Calculations with VASP at the PBE level were used to find the thickness of a film with (10-10) faces for which the surface energy of Zr2AlN (P6_3/mmc) lies within 0.01 J/m² of 2.11 J/m². Only a fixed set of settings could be run, namely 5.6, 8.5, 11.3 and 14.1 Å.

A first run at 11.3 Å resulted in 2.16 J/m². The value was too high. Since one run alone does not indicate the direction, a second run followed at 8.5 Å, giving 2.11 J/m². This falls within the tolerance, and the search was complete.